We look for the share of Ta replaced by Nb that gives TaNO (C2/m) a band gap of 1.690 eV, to within 0.020 eV, using LDA in SIESTA. The only settings we can calculate are 0, 25, 75 and 100 %.

The run at 0 % gives 2.181 eV.

The first run sits at an end of the available settings and comes out too high. That leaves settings on one side only. Next is 75 %, which gives 1.700 eV. That lies close enough to 1.690 eV, and the search ends after two runs.